Matching the minimum direct gap of C (diamond) to a target value through the thickness of a hydrogen-capped film with (111) faces

Calculations with PBE in VASP 6.6.1 are used to find the thickness of a hydrogen-capped film with (111) faces at which C (diamond) has a minimum direct gap of 2.76 eV, to within 0.02 eV. Calculations are available for 4.1, 10.3, 16.5 and 22.7 Å only.

The first calculation, at 22.7 Å, results in 2.58 eV.

A value that is too low was obtained in the first run, which used the extreme setting. Only one side is therefore left, and 10.3 Å is run next, giving 2.77 eV. The target is thus met within the tolerance after two runs.